We ask which of 14 crystals that contain selenium has a minimum direct gap of 0.469 eV, within 0.050 eV. We compute the minimum direct gap for one candidate at a time with HSE03 in VASP. We used structures relaxed previously with PBE+D3(BJ).

Each candidate is listed with its known mean atomic mass.

| candidate | mean atomic mass (u) |
|---|---|
| WMoSe4 (P-6m2) | 99.28 |
| Sn4Se3S5 (P3m1) | 72.67 |
| GaIn3Te2Se2 (P3m1) | 103.42 |
| W2SeS3 (Pmn2_1) | 90.47 |
| MoSe2 (P6_3/mmc) | 84.63 |
| InSe (C2/m) | 96.90 |
| Y2Se3 (R-3m) | 82.95 |
| In2TeSe (R3m) | 109.05 |
| WMoSe2S2 (Cm) | 83.64 |
| HfSe2 (Pa-3) | 112.14 |
| Bi2Se3 (R-3m) | 130.97 |
| GaIn3Se4 (Pm) | 91.26 |
| ZrHfSe4 (P2_1/m) | 97.60 |
| Mo4Se5S3 (P3m1) | 72.90 |

Earlier results for crystals that contain selenium show that a higher mean atomic mass mostly goes with a smaller minimum direct gap. This trend guides the choice of candidates.

We compute WMoSe4 first and obtain 1.652 eV. This exceeds the target. The next candidate has a higher mean atomic mass. We choose Bi2Se3, with 130.97 u, which yields 0.461 eV. It matches 0.469 eV within the tolerance. The search ends after two runs.